We look for the biaxial strain in the (0001) plane that brings the band gap of Mg2ZnO3 (P-3m1) to 5.05 eV (tolerance 0.01 eV), using G0W0@PBE in ABINIT. The geometries are those relaxed beforehand with PBEsol. Runs are possible only at -0.75, 0, +0.75 and +1.5 %.

The first run, at −0.75 %, gives 5.13 eV. The first run sits at an end of the available range, and its value is too high. This leaves settings on one side only. The next run uses +0.75 % and gives 4.97 eV. A straight line through the last two runs reaches the target near 0.00 %. The nearest available setting is 0 %, which gives 5.05 eV. This meets the target: at 0 %, the value is 5.05 eV, after three runs.